Using PBEsol in VASP 6.6.1, the band gap was calculated for one candidate at a time, to find which of 11 films that contain scandium reaches 0.61 eV, within 0.10 eV. Earlier calculations give the following values of mean nearest-neighbour distance for the candidates.

| candidate | crystal structure | film | mean nearest-neighbour distance (Å) |
|---|---|---|---|
| LiScTe4(001) | P2_1/c | 10.4 Å | 2.7937 |
| Sc2Si2O7(110) | C2/m | 10.2 Å | 1.7121 |
| Sc2AlN3(100) | C2/m | 13.8 Å | 2.0656 |
| ScOF(010) | P2_1/c | 7.7 Å | 1.9957 |
| Y2ScAlN4(11-20) | R3m | 8.1 Å | 2.1240 |
| ScTaO4(010) | P-1 | 15.3 Å | 1.9719 |
| Sc2Zn3Cd3(0001) | – | 10 Å, Zn at the surface | 2.8097 |
| Sc4AlN5(100) | C2/m | 4.5 Å | 1.9613 |
| ScGaO3(001) | Pnma | 7.5 Å | 1.9602 |
| LiScO2(001) | P4_12_12 | 4.9 Å | 1.8959 |
| ScAl2InN4(110) | Imma | 6.5 Å | 2.0776 |

Among films that contain scandium, a larger mean nearest-neighbour distance has mostly gone with a smaller band gap in earlier results, and the search uses this. A first calculation for ScAl2InN4(110) yields a band gap of 1.27 eV. The result lies above the target. We therefore moved to a larger mean nearest-neighbour distance and tried Y2ScAlN4(11-20) (2.1240 Å), which gives 0.52 eV. That matches the target of 0.61 eV, and the search ends with this crystal.